## Selecting from crystals of space group P-6m2 that contain sulfur by Young's modulus

The task is to find a crystal with a Young's modulus of 43 GPa, within 2 GPa, among 11 crystals of space group P-6m2 that contain sulfur. The Young's modulus of each candidate is computed separately with rVV10 in the unnamed plane-wave code.

The table lists the formation energy of every candidate, taken from earlier calculations.

```
candidate  formation energy (eV/atom)
ZrWTe2S2                        −0.61
VSbS4                           −0.39
TaWS4                           −1.01
TiMo3S8                         −1.04
NbSbS4                          −0.54
TaNbS4                          −1.16
NbVS4                           −1.06
HfMoS4                          −1.15
GaTlSeS                         −0.35
NbMoS4                          −1.05
NbFeS4                          −0.75
```

The choice is guided by a trend seen in earlier results for crystals of space group P-6m2 that contain sulfur: a higher formation energy mostly comes with a lower Young's modulus.

For GaTlSeS, the first candidate, the calculation gives 36 GPa. The result is below target, so a lower formation energy is called for. NbSbS4 has −0.54 eV/atom and comes out at 42 GPa. This is the required crystal. The search took two runs.